The volume per atom of Sc4InN5 (Immm) was to be brought to 11.59 Å³, within 0.01 Å³, by choosing the strain along [001] under uniaxial stress. Each run used PBEsol in Quantum ESPRESSO. Runs were possible only at -1.2, 0, +1.2 and +2.4 %.

The search started at 0 %, which gave 11.42 Å³. It is known that stretching a crystal usually gives it more volume. Because the current value was too low, +2.4 % was chosen next. It gave 11.58 Å³. The tolerance was met at this point, and the search for 11.59 Å³ was complete.